Share of Te replaced by Se needed to reach a target transverse speed of sound for Li2AlGaTe4 (Pc)

Sought here is the share of Te replaced by Se that gives Li2AlGaTe4 (Pc) a transverse speed of sound of 1.95 km/s within 0.01 km/s. The values come from PET-OMat-S in UPET. Sampling is restricted to 37.5, 50, 75 and 100 %, with nothing in between.

At 100 %, the first run gives 2.24 km/s. Starting from an extreme setting gave a value that was too high. That leaves settings on one side only, and 50 % comes next, with a result of 1.95 km/s. This falls within the tolerance, so the search for 1.95 km/s ends with two runs.